Screening crystals that contain chlorine by formation energy

Calculations with UPET, using PET-OMat-S, are performed candidate by candidate in order to find which of 11 crystals that contain chlorine has a formation energy of -1.51 eV/atom, within 0.04 eV/atom.

Previous calculations provide the mean nearest-neighbour distance for all of the candidates. These values are given below.

| candidate | structure | mean nearest-neighbour distance (Å) |
|---|---|---|
| Rb2Sn4Br5Cl5 | Cm | 2.8214 |
| RbLaCl4 | R-3m | 2.9456 |
| Li2Ta2P3Cl3 | Amm2 | 2.5245 |
| K2SnPbCl6 | P4/mmm | 3.0317 |
| Mg4Cd2P2ICl5 | I4/mmm | 2.6057 |
| Mg3PCl3 | Pm-3m | 2.6203 |
| CsRbAl2Cl6 | F-43m | 2.6934 |
| Na2H2NCl | Pm | 1.7891 |
| Cs2ZrPCl | P-6m2 | 3.0946 |
| BaHfCCl | R3m | 2.5518 |
| KMoAsCl2 | P-6m2 | 2.5958 |

Among crystals that contain chlorine, a larger mean nearest-neighbour distance has generally gone together with a lower formation energy in earlier results. The search makes use of this.

The calculation for KMoAsCl2, the first candidate, yields -0.87 eV/atom. Being too high, the result points towards a larger mean nearest-neighbour distance. The choice falls on RbLaCl4 (2.9456 Å), which gives -2.46 eV/atom. The two most recent results, taken as lying on a straight line, indicate a mean nearest-neighbour distance of approximately 2.7366 Å. CsRbAl2Cl6, with 2.6934 Å, is closest to this and yields -1.67 eV/atom. Of the candidates not yet calculated, Mg3PCl3, with a mean nearest-neighbour distance of 2.6203 Å, lies nearest to the linear estimate of 2.6423 Å. It gives -1.49 eV/atom. This crystal therefore meets the requirement, and the search is complete.